Finding the pressure that sets the density of Sr2ZrTiO6 (Pmm2)

The aim is to find the pressure at which Sr2ZrTiO6 (Pmm2) has a density of 5.385 g/cm³ within 0.010 g/cm³, using PBEsol calculations in VASP 6.6.1. Runs are available only at 0, 2, 4, 6 and 8 GPa.

At 0 GPa, the starting point, the result is 5.182 g/cm³. The result so far is too low. Since pressure raises the density, the next run uses 4 GPa, which gives 5.320 g/cm³. The last two results, joined by a straight line, point to about 5.9 GPa. We run the nearest available setting, 6 GPa, and obtain 5.383 g/cm³. The search is complete after three runs, since this value is within the tolerance.